Determination of the biaxial strain in the (100) plane required for a given minimum direct gap of Ge2Bi2Te5 (Cm)

Calculations with PW91, carried out in GPAW, are used to find the biaxial strain in the (100) plane at which Ge2Bi2Te5 (Cm) has a minimum direct gap of 0.36 eV, to within 0.01 eV. The geometries on which these values rest were obtained by relaxation with PBE. At settings other than -2, -1, 0, +1 and +2 %, no runs could be done.

The search begins at +2 %, where the result is 0.31 eV. Since the search began at an end of the range and the result there is too low, only one side of the range is left to examine. The calculation at +1 % gives 0.32 eV. A straight line fitted through the two latest points meets the target near -3.0 %. The closest setting available, -2 %, yields 0.42 eV. A straight line through the last two runs reaches the target at about -0.2 %. The nearest available setting is 0 %, which gives 0.36 eV. This result is close enough to the target of 0.36 eV, so the search stops here, after four runs in total.

For reference, the complete sequence of runs is given below.

| strain (%) | minimum direct gap (eV) |
|---|---|
| 2 | 0.31 |
| 1 | 0.32 |
| -2 | 0.42 |
| 0 | 0.36 |